The aim is to identify, among 14 crystals of space group P4/nmm that contain silicon, a crystal whose maximum zone-centre phonon frequency without LO shift is 309 cm⁻¹ to within 7 cm⁻¹. Candidates are calculated one after another with PET-OMAD-S using UPET 0.3.1.

For reference, the bulk moduli of the candidates, taken from earlier calculations, are as follows.

```
candidate  bulk modulus (GPa)
NaGaSi                  36.24
HfSiSe                 115.03
WSiAs                  177.99
TaSiGe                 159.39
SrMgSi                  42.47
NaAlSi                  38.49
TiAgSi2                128.52
ZrSiO                  176.20
MoSiAs                 161.13
CaMgSi                  48.62
MgAlSi                  60.48
TiSiSe                 117.21
ZrSiS                  130.58
ZrSiSe                 108.59
```

For crystals of space group P4/nmm that contain silicon, earlier results indicate that bulk modulus and maximum zone-centre phonon frequency without LO shift mostly rise together. Candidates with a higher bulk modulus are therefore expected to have a higher maximum zone-centre phonon frequency without LO shift.

The first calculation, for NaGaSi, yields 292 cm⁻¹. Since the result is below target, SrMgSi is chosen for its higher bulk modulus of 42.47 GPa. It gives 293 cm⁻¹. Too low, so the search moves to a higher bulk modulus. CaMgSi, with 48.62 GPa, gives 310 cm⁻¹. This crystal is the one that was sought, and the search ends here.